This search covers 10 crystals of space group R3 that contain nitrogen. We seek a minimum direct gap of 0.67 eV within 0.09 eV. Each candidate is calculated in turn with PBEsol in VASP.

Earlier calculations provide the following values of mean nearest-neighbour distance.

```
candidate,mean nearest-neighbour distance (Å)
Zr3Sn3N8,2.05
AlB5N6,1.59
Al5InN6,1.91
ScIn5N6,2.13
AlGa2N3,1.91
AlIn2N3,1.99
Zr3Si3N8,1.81
Zr3Ge3N8,1.90
Si3Sn3N8,1.81
Hf3Si3N8,1.80
```

Earlier results for crystals of space group R3 that contain nitrogen show that a larger mean nearest-neighbour distance mostly goes with a smaller minimum direct gap. This guides the choice.

For AlGa2N3, the first candidate, the minimum direct gap is 2.57 eV. Since the value is too high, we try ScIn5N6. Its mean nearest-neighbour distance of 2.13 Å is larger. The result is 0.60 eV. It meets the target within the tolerance. The search ends after two runs.